Task: find the strain along [0001] under uniaxial stress at which the mean nearest-neighbour distance of PbTe (NiAs type) reaches 3.260 Å, within 0.001 Å. Calculations with SCAN in GPAW answer this. The available settings are -2, -1, 0, +1 and +2 %, and nothing in between can be run.

A first calculation at 0 % returns 3.264 Å. The value so far is too high. Since stretching a crystal usually moves its atoms apart, the next setting is -2 %. It gives 3.257 Å. A straight line through the last two runs reaches the target near -1.1 %. The nearest available setting is -1 %, which gives 3.260 Å. That is within the tolerance of the target, so the search ends.